# Biaxial strain in the (001) plane required for a chosen band gap in HfGeO4 (Cmmm)

Target: a band gap of 1.949 eV for HfGeO4 (Cmmm), to within 0.010 eV, by varying the biaxial strain in the (001) plane. Calculations were done with PBE in FLEUR MaX-R8.1. The geometries used here come from an earlier relaxation with LDA. The settings open to us are limited to -3, -1.5, 0, +1.5 and +3 %.

A first calculation at -1.5 % yields 1.890 eV. This falls short of the target. To find the direction, a second run at 0 % was needed, and it gives 1.830 eV. Linearly, the target should lie near -3.0 %. The closest setting available is -3 %, and it gives 1.950 eV. That meets the tolerance, and the search finishes after three runs.